At which strain along [0001] under uniaxial stress does the Fermi velocity of TiCu (WC type) reach 2.699 ×10⁵ m/s, within 0.010 ×10⁵ m/s? PBE calculations in FLEUR answer this. Calculations are available only at the following settings: -2.4, -1.6, -0.8 and 0 %.

At 0 %, the first run yields 2.739 ×10⁵ m/s.

Because the first setting lay at the limit of the range and the value came out too high, only one side is left to search. The run at −0.8 % gives 2.671 ×10⁵ m/s. Neither −0.8 % nor 0 % gives a result within the tolerance, although the target of 2.699 ×10⁵ m/s lies between their results and no setting exists between them. The closer of the two is −0.8 %, with 2.671 ×10⁵ m/s. Linear interpolation puts the target near −0.47 %.